# Identification among crystals that contain oxygen of a crystal with a given elastic constant C44

This entry records the search for a crystal, among 11 crystals that contain oxygen, with an elastic constant C44 of 85.33 GPa, within 3.00 GPa. The elastic constant C44 is calculated with MACE-MPA-0 in MACE 0.3.16, one candidate at a time. For each candidate, the formation energy is available from earlier work and appears in the table below.

| candidate | structure | formation energy (eV/atom) |
|---|---|---|
| La2ScAlO6 | P4/mmm | -3.456 |
| ScInAg2O4 | P-3m1 | -1.799 |
| Y2PTe2O | P-3m1 | -1.091 |
| CdCu5O6 | P3m1 | -0.625 |
| Sr2ZrSnO6 | Fm-3m | -2.870 |
| ZnCuPb2O6 | R3 | -1.007 |
| PbTiO3 | P4mm | -2.482 |
| ScSiO | R-3m | -2.154 |
| Sc3GaCu4O8 | P-3m1 | -2.235 |
| Ba2AlSbO6 | P4/mmm | -2.518 |
| Sc2GaInO6 | P-3m1 | -2.634 |

Earlier results for crystals that contain oxygen show that those with a higher formation energy mostly have a lower elastic constant C44. This trend guides the choice of the next candidate.

The first candidate is Sc3GaCu4O8, whose elastic constant C44 comes out as 22.31 GPa. With the value too low, La2ScAlO6 is chosen next for its lower formation energy of -3.456 eV/atom. The calculation returns 96.18 GPa. With the value too high, Sr2ZrSnO6 is chosen next for its higher formation energy of -2.870 eV/atom. The calculation returns 73.32 GPa. The search ends here without a match. Judging by the results obtained so far and by the rule that guided the search, the crystal sought should have a formation energy between -3.456 eV/atom and -2.870 eV/atom, yet none of the candidates not yet computed falls within that interval. The closest value found was that of La2ScAlO6, at 96.18 GPa.